Reaching a target electron affinity in BeO (P4_2/mnm) by adjusting the thickness of a film with (001) faces

We seek the thickness of a film with (001) faces at which BeO (P4_2/mnm) has an electron affinity of 1.54 eV, to within 0.02 eV. The answer comes from PBEsol calculations run in VASP 6.6.1. The accessible settings are limited to 4, 6.7, 9.4 and 12.1 Å.

Starting at 6.7 Å, the calculation returns 1.65 eV. The value so far exceeds the target. To find the direction, a second run is made at 9.4 Å, which gives 1.55 eV. This meets the target of 1.54 eV within the tolerance. Two runs were needed in total.